# Searching iodine-doped crystals for a wanted substitution energy

This search covers 13 iodine-doped crystals. The target is a substitution energy of 0.8 eV, within 0.1 eV. We run PET-OMat-S+D3(BJ) in UPET for one candidate at a time.

We already know the distance to the site's neighbours of every candidate from earlier calculations:

| candidate | crystal structure | defect | mean distance to neighbours (Å) |
|---|---|---|---|
| CdSe | rock salt | I-doped, cell of 32 atoms | 3.001 |
| WMoSe3S | P3m1 | I-doped, cell of 24 atoms | 2.754 |
| HfSn3Se6S2 | P3m1 | I-doped, cell of 36 atoms | 3.001 |
| Ga4TeSe2S | P3m1 | I-doped, cell of 32 atoms | 2.755 |
| Ga4SeS3 | P3m1 | I-doped, −2.4% biaxial strain in the (0001) plane, cell of 32 atoms | 2.724 |
| Cd2HgTe2S | P3m1 | I-doped, cell of 24 atoms | 3.055 |
| Sb2S3 | R-3m | I-doped, cell of 35 atoms | 3.167 |
| SnSeS | P2/m | I-doped, cell of 24 atoms | 3.042 |
| MgZn2SeS2 | P3m1 | I-doped, +1.5% biaxial strain in the (0001) plane, cell of 24 atoms | 2.769 |
| MoSeS | P6_3mc | I-doped, +1.5% biaxial strain in the (0001) plane, cell of 24 atoms | 2.726 |
| Mg2Zn2HgSe5 | I-4m2 | I-doped, cell of 50 atoms | 2.890 |
| GaIn3Se3S | P3m1 | I-doped, cell of 32 atoms | 2.943 |
| PbBrF | P4/nmm | I-doped, cell of 24 atoms | 3.518 |

Which candidate comes next? For iodine-doped crystals, earlier results help. A larger distance to the site's neighbours there mostly means a lower substitution energy.

We start with I-doped Cd2HgTe2S. Its substitution energy comes out as -0.4 eV. This is too low. So we pick a crystal with a smaller distance to the site's neighbours: I-doped Ga4SeS3, with 2.724 Å. It gives 0.8 eV. This is the crystal we were looking for.